Our question concerns HfTiAl4O10 (Amm2): which biaxial strain in the (001) plane yields a density of 4.757 g/cm³ within 0.020 g/cm³? We proceed by running PBEsol calculations in VASP. Since calculations could be done at -2.4, -1.2, 0, +1.2 and +2.4 % only, the question must be answered among these values.

The search opens with a run at 0 %, which gives 4.845 g/cm³. With the value too high, the relevant fact is that stretching a crystal usually lowers its density. Accordingly the next run uses +2.4 %, giving 4.694 g/cm³.

The linear estimate from the last two runs is about +1.4 %. The nearest setting we can use is +1.2 %, giving 4.769 g/cm³. We have thus reached 4.757 g/cm³ within the tolerance, and the search finishes here.